Which of 8 crystals of three elements has a shear modulus of 14.02 GPa, to within 1.00 GPa? To find out, the shear modulus is calculated for one candidate at a time with RPBE in the unnamed plane-wave code. Earlier calculations already give the volume per atom of each candidate, as the table below shows.

```
candidate	structure	volume per atom (Å³)
Al2NiRu	P4/mmm	13.17
ZrTiH2	Pmmm	11.82
Mg3GaP	Pm-3m	24.03
CdHg2S3	P3m1	27.74
Mg3GaN	Pm-3m	16.40
CdHg2Se3	P3m1	31.72
CdHg2Te3	P3m1	38.37
Mg3GaC	Pm-3m	17.71
```

Among crystals of three elements, a larger volume per atom has usually gone together with a lower shear modulus. That pattern steers the search.

The first candidate is Mg3GaN, with a shear modulus of 48.67 GPa. The last result is too high. Going to a larger volume per atom means CdHg2S3, with 27.74 Å³, and its result is 16.08 GPa. That is too high, so the next candidate should have a larger volume per atom: CdHg2Se3, with 31.72 Å³. It gives 13.82 GPa. With that result, the search has found its crystal, after three runs.